Here we search 8 crystals that contain gallium for one whose Fermi velocity comes to 4.184 ×10⁵ m/s within 0.100 ×10⁵ m/s. Calculations with rev-vdW-DF2 in CP2K are run for one candidate at a time.

Before starting, it helps to look at the volume per atom of the candidates, which earlier calculations have already provided.

```
candidate  structure  volume per atom (Å³)
Ca2GaPb         Amm2                29.379
GaSe       NiAs type                21.585
Ca2GaSi         Amm2                25.008
Ca2GaIn         Amm2                27.639
CaGa2           R-3m                24.551
Ca2GaSn         Amm2                28.771
Ca2GaGe         Amm2                25.793
TiNbGa2         Pmmm                16.009
```

Among crystals that contain gallium, earlier results show that the Fermi velocity is mostly lower when the volume per atom is larger. This guided which candidate we tried.

The calculation for Ca2GaSn, the first candidate, gives 4.340 ×10⁵ m/s. That lies above the target, so we move to Ca2GaPb, which has a larger volume per atom of 29.379 Å³. The calculation gives 4.277 ×10⁵ m/s. This is the crystal we were looking for, so the search ends here after two runs.